The aim of this part is to find the pressure at which the lattice parameter a of InAuTeS (R3m) reaches 4.2102 Å, to within 0.0050 Å, using PET-MAD-S 1.6 calculations in UPET 0.3.1. Only the settings 0, 1.5, 3 and 4.5 GPa were available for the runs.

The first run, at 0 GPa, gives 4.2768 Å. It is known that pressure usually shortens the lattice parameters. As the current value was too high, this pointed towards 3 GPa, and that run returned 4.2124 Å. That is within the tolerance, so this run concluded the search.